The lattice thermal conductivity at 300 K of LiF (rock salt) as a function of pressure

Goal: a lattice thermal conductivity at 300 K of 17 W/(m K) for LiF (rock salt), within 1 W/(m K), by choice of pressure. The runs are done with PET-MAD-S 1.6 in UPET 0.3.1. The choice of settings is limited to 0, 1.5, 3, 4.5 and 6 GPa.

We start at 0 GPa and obtain 14 W/(m K). The first result, taken at an end of the range, was too low. This leaves only one direction open. Running with 1.5 GPa gives 17 W/(m K). The value is close enough to the target, so the search ends after two runs.